We sought the biaxial strain in the (0001) plane at which In2SeS (P-6m2) had a strain normal to the plane of -0.642 %, within 0.100 %, and answered the question with r2SCAN+D3(BJ) in VASP 6.6.1. No settings other than -2, -1, +1 and +2 % could be used for the runs.

The first run, at -2 %, gave 1.389 %. So far the result had been too high. It is known that a crystal that is stretched in a plane usually gets thinner across it. The search therefore moved to +1 %, and this gave -0.692 %. With this value inside the tolerance, the search was complete after two runs. Exactly -0.642 % would have required a setting of about +0.93 %, as interpolated between the runs.